The aim is to find, among 16 films with (111) faces, a crystal whose surface energy is 1.583 J/m² within 0.060 J/m². Each candidate is calculated in turn with PET-OMat-S in UPET 0.3.1. Each candidate's mean nearest-neighbour distance is known from earlier calculations and appears in the following table.

```
candidate      crystal structure    film  mean nearest-neighbour distance (Å)
ScAl3(111)            Cu3Au type  11.8 Å                               2.8739
Ag3Pd(111)            Cu3Au type   9.4 Å                               2.8529
Fe3Ge(111)            Cu3Au type   4.1 Å                               2.4717
Cu3Pt(111)            Cu3Au type   6.4 Å                               2.5916
La3Sn(111)            Cu3Au type  11.7 Å                               3.4442
Mn8N(111)                  Fm-3m   4.1 Å                               1.9662
VPt3(111)             Cu3Au type   9.1 Å                               2.6588
GaFe3(111)            Cu3Au type   6.3 Å                               2.5332
Mg2Ge(111)          antifluorite   3.7 Å                               2.7313
Cs2TaCl6(111)              Fm-3m  12.3 Å                               2.7101
ZnPt3(111)            Cu3Au type   9.1 Å                               2.7292
NiCu2(111)              fluorite   9.5 Å                               2.3265
FeCo3(111)            Cu3Au type   6.0 Å                               2.4825
La3In(111)            Cu3Au type  11.7 Å                               3.4518
CuRu3(111)            Cu3Au type   4.3 Å                               2.5287
Al2Pt(111)          antifluorite   6.8 Å                               2.5182
```

Earlier results for films with (111) faces link mean nearest-neighbour distance and surface energy: where the mean nearest-neighbour distance is larger, the surface energy is mostly lower. This rule guides the search.

1. The search starts with GaFe3(111), which gives 1.834 J/m².
2. The result is too high. Next is VPt3(111), whose mean nearest-neighbour distance is larger at 2.6588 Å, and it gives 1.562 J/m².

This crystal meets the target within the tolerance, which ends the search.